## Searching crystals of space group I-4m2 for a crystal with a wanted bulk modulus

Which of 13 crystals of space group I-4m2 has a bulk modulus of 58.5 GPa, within 5.0 GPa? We calculate the bulk modulus one candidate at a time with PET-MAD-S 1.6+D3(BJ) in UPET 0.3.1.

For each candidate, the mean nearest-neighbour distance is already known from earlier calculations:

```
candidate,mean nearest-neighbour distance (Å)
Al3GaIn4Sb8,2.704
LuYV2O8,1.797
Al2InP3,2.396
AlGa2As3,2.442
Zn3Te2Se,2.547
Al2BAsP2,2.227
Y2ScInN4,2.306
Si4PbC5,1.931
Mg3Te2S,2.628
ZnCd4Te4Se,2.719
Al2InAs3,2.481
Zn7Se2S5,2.344
Zn3Te2S,2.499
```

Since earlier results for crystals of space group I-4m2 mostly pair a larger mean nearest-neighbour distance with a lower bulk modulus, we choose candidates accordingly. The first result, for Y2ScInN4, is 178.5 GPa. The value is above the target. The next candidate should have a larger mean nearest-neighbour distance. ZnCd4Te4Se has 2.719 Å, and it gives 43.3 GPa. Drawing a straight line through the latest two results gives a mean nearest-neighbour distance of about 2.673 Å. We calculate Al3GaIn4Sb8 (2.704 Å) and obtain 47.4 GPa. The result is below the target. Next is Zn3Te2Se, with a smaller mean nearest-neighbour distance of 2.547 Å, giving 52.9 GPa. By a linear estimate the target lies at a mean nearest-neighbour distance of about 2.387 Å. Al2InP3 (2.396 Å) is the nearest candidate left and gives 76.7 GPa. The last two results point, on a straight line, to a mean nearest-neighbour distance of about 2.511 Å. The nearest remaining crystal is Zn3Te2S, with 2.499 Å, giving 56.5 GPa. The search ends here, since this crystal is the one that matches 58.5 GPa.